## Na2Ag3Cl5 (C2/m): the biaxial strain in the (100) plane that gives the wanted mean nearest-neighbour distance

The aim is a mean nearest-neighbour distance of 2.7283 Å for Na2Ag3Cl5 (C2/m), within 0.0006 Å. The biaxial strain in the (100) plane required is searched for with PBEsol in the unnamed plane-wave code. Calculations are available for -3, -2, -1 and 0 % only.

The first calculation, at 0 %, results in 2.7297 Å.
The result is too high, and stretching a crystal usually moves its atoms apart. The next setting is therefore -2 %, for which 2.7186 Å is obtained.
As the target falls between the values obtained at -2 % and 0 %, -1 % is chosen next, lying between them. The result is 2.7281 Å.
The target of 2.7283 Å is met within the tolerance, and the search is stopped.